We look for the biaxial strain in the (11-20) plane that brings the volume per atom of Fe2CoNi (P-6m2) to 10.457 Å³ within 0.020 Å³, calculating with PBEsol in VASP. Calculations are available only at the following settings: -1, 0, +1 and +2 %.

A first calculation at +2 % returns 10.820 Å³. The value so far is too high. Since stretching a crystal usually gives it more volume, the next run moves to 0 %, which gives 10.572 Å³. Assuming a straight-line dependence through the last two runs, the target would be met at about -0.9 %. At -1 %, the nearest available setting, the result is 10.449 Å³. With this the target of 10.457 Å³ is met within the tolerance, and the search is complete.

Each run mentioned above appears once in the table below, in the order of execution.

| strain (%) | volume per atom (Å³) |
|---|---|
| 2 | 10.820 |
| 0 | 10.572 |
| -1 | 10.449 |